# Adjustment of biaxial strain in the (0001) plane to reach a set volume per atom for ZnCd2Te3 (P3m1)

For ZnCd2Te3 (P3m1), the biaxial strain in the (0001) plane giving a volume per atom of 32.683 Å³, to within 0.100 Å³, was sought through a series of calculations with PET-OMat-S in UPET. At no setting other than -3.6, -2.4, -1.2 and 0 % was a run possible.

A first calculation at 0 % yielded 34.050 Å³. The result up to this point was too high. Because stretching a crystal usually gives it more volume, the setting was changed to -1.2 %. This gave 33.503 Å³. The result had moved toward the target without reaching it, so -2.4 %, further in the same direction, was tried next and gave 32.962 Å³. The last step had gone the right way but not far enough, so the next run was made further on, at -3.6 %. It gave 32.430 Å³. -3.6 % and -2.4 % were neighbouring settings, and the target of 32.683 Å³ lay between their results, but neither result was within the tolerance. The closer one came from -3.6 %, with 32.430 Å³. A straight line between the two results reached 32.683 Å³ at about -3.0 %.